We look for a crystal among 11 crystals of three elements with a quasiparticle mass enhancement of 2.1. A result within 0.1 counts. Each candidate is calculated on its own with PBEsol+DMFT in w2dynamics. The structures used here come from an earlier relaxation with PBEsol. The calculations assume a paramagnet at 600 K.

For each candidate, the maximum lasting d-shell moment is already known from earlier calculations. The table shows these values.

| candidate | max. lasting moment of a d shell (μB) |
|---|---|
| AlFe6Ge2 (P-62m) | 1.369 |
| Ti2AlN (R-3m) | 0.099 |
| CrPt2W5 (P-4m2) | 0.889 |
| CoNiPt4 (P4/mmm) | 1.305 |
| Al2PtMo (P4/mmm) | 0.400 |
| Mg2NiTe3 (P6_322) | 0.373 |
| MgNi2Te3 (P6_322) | 0.199 |
| Fe2Se2S (C2) | 0.355 |
| MnFeB (P4/mbm) | 0.649 |
| VW3N4 (P3m1) | 0.396 |
| HfAlPd2 (Heusler) | 0.022 |

I used a trend from earlier results for crystals of three elements. In these, a larger maximum lasting d-shell moment mostly comes with a larger quasiparticle mass enhancement.

We start with MnFeB. The result is 1.8. This is too low. So we pick a crystal with a larger maximum lasting d-shell moment: CrPt2W5, with 0.889 μB. It gives 1.3. CrPt2W5 did not behave as expected. Its result is further from the target. This shows that maximum lasting d-shell moment is not the only factor. We keep searching. Since the result is too low, we look for a larger maximum lasting d-shell moment. AlFe6Ge2 has 1.369 μB. Its result is 2.8. The last two results give a linear estimate of about 1.145 μB for the maximum lasting d-shell moment. Among those left, CoNiPt4 is nearest, at 1.305 μB. It gives 2.1. The value is close enough to 2.1. This crystal is the answer.